# Searching films with (100) faces for a chosen electron affinity

The task is to find which of 16 films with (100) faces has an electron affinity of 2.0 eV, to within 0.1 eV. Calculations with r2SCAN+D4 in the unnamed plane-wave code give the electron affinity of one candidate at a time. Previous calculations fix the band gap of every candidate. The table below gathers these results.

```
candidate        crystal structure    film  band gap (eV)
KAg2AsO4(100)                I-42m  14.7 Å           0.90
MgCdHg3S5(100)                Imm2   8.3 Å           1.44
Ba2Cu2O3(100)                 C2/m  12.9 Å           2.10
Ag2S3(100)                    Fdd2  12.0 Å           1.18
Zn2GaNO2(100)               Cmc2_1   9.6 Å           1.90
Ga5AsP3N(100)                 Imm2   7.5 Å           0.79
Ga2AgAsSe2(100)              I-4m2   4.0 Å           0.39
ThSiO4(100)               I4_1/amd  10.7 Å           4.93
KAuS(100)                     Cmcm   9.4 Å           2.42
CaH2(100)                     Pnma   5.9 Å           3.72
Ba2Sr2P2O(100)              I4/mmm   4.8 Å           0.94
Al2BN3(100)                 Cmc2_1   4.5 Å           2.23
In2CuAsSe2(100)              I-4m2   8.4 Å           0.34
ZnHgSe2(100)                Pna2_1  14.3 Å           1.06
LaBiTeO2(100)                 I4mm   4.0 Å           1.92
InAg2BS4(100)                  I-4   5.5 Å           1.29
```

The search draws on a trend among films with (100) faces: in earlier results, those with a larger band gap mostly show a smaller electron affinity. The first candidate is Al2BN3(100), and its electron affinity is 2.4 eV. Since the value is too high, the search moves to KAuS(100), whose band gap is larger at 2.42 eV. Its result is 2.0 eV. This matches the target of 2.0 eV, and the search stops after two runs.